The aim is to find the shear strain between [100] and [001] at which the maximum zone-centre phonon frequency without LO shift of Be2PtRu (P4/mmm) reaches 500.4 cm⁻¹, within 1.0 cm⁻¹. This is determined from PET-OMAD-S calculations in UPET 0.3.1. Only the following settings can be computed: 0, +1.2, +2.4 and +3.6 %.

The first run, at 0 %, gives 498.1 cm⁻¹. Starting from an extreme setting gave a value that is too low. That leaves settings on one side only, and the next run, with +1.2 %, gives 501.0 cm⁻¹. This meets the target within the tolerance. The search ends after two runs. Exactly 500.4 cm⁻¹ would correspond to about +0.95 %, by interpolation between runs.